Using MACE-MPA-0 in MACE 0.3.16, we calculate the volume per atom of AlGa5N6 (P3m1) at several settings of the biaxial strain in the (0001) plane, looking for the one that gives 12.0 Å³ within 0.1 Å³. Runs are available at -2.4, -1.2, 0, +1.2 and +2.4 % and at no other settings.

Our starting point is −1.2 %, which gives 11.3 Å³.

The result is too low, and stretching a crystal usually gives it more volume. Following that, we choose +1.2 % for the next run and obtain 11.7 Å³.

From a linear estimate through the last two runs we get about +3.0 %, so we run at the nearest available setting, +2.4 %. It gives 12.0 Å³.

This is within the tolerance of the target, so the search ends here after three runs.